We look for the strain along [0001] under uniaxial stress at which ScAlO3 (R32) has a band gap of 4.421 eV. A deviation of up to 0.005 eV is accepted. The calculations use PBEsol in Quantum ESPRESSO. The available settings are limited to -2, -1, 0, +1 and +2 %.

We begin with a run at 0 %. This gives 4.409 eV.

The first value lies below the target. One run cannot tell which way to move. A second run at -2 % gives 4.307 eV.

The last step went in the wrong direction. A run on the other side, at +2 %, gives 4.436 eV.

The target lies between the results at 0 % and +2 %. The next run is therefore at +1 %, which lies between them. It gives 4.424 eV.

That meets the target of 4.421 eV. No further runs are needed.

Exactly 4.421 eV would lie at about +0.80 %. This follows from interpolating between the runs.

The table below lists all runs described above, in the order in which they were made.

| strain (%) | band gap (eV) |
|---|---|
| 0 | 4.409 |
| -2 | 4.307 |
| 2 | 4.436 |
| 1 | 4.424 |